### MoSiC2 (P-4m2): finding the pressure that gives the wanted lattice parameter c

We want the lattice parameter c of MoSiC2 (P-4m2) to be 4.784 Å, give or take 0.002 Å. The setting we change is the pressure. Each run is an r2SCAN calculation in VASP. The calculations can be done at 0, 2.5, 5 and 7.5 GPa. No other settings are available.

We start at 0 GPa. The result is 4.793 Å. The last value was too high. Since pressure usually shortens the lattice parameters, the right move is toward 5 GPa. The result there is 4.772 Å. A straight line through the last two points meets the target at roughly 2.1 GPa. So we try 2.5 GPa next. The result is 4.783 Å. Good, that is within the tolerance. No more runs are needed.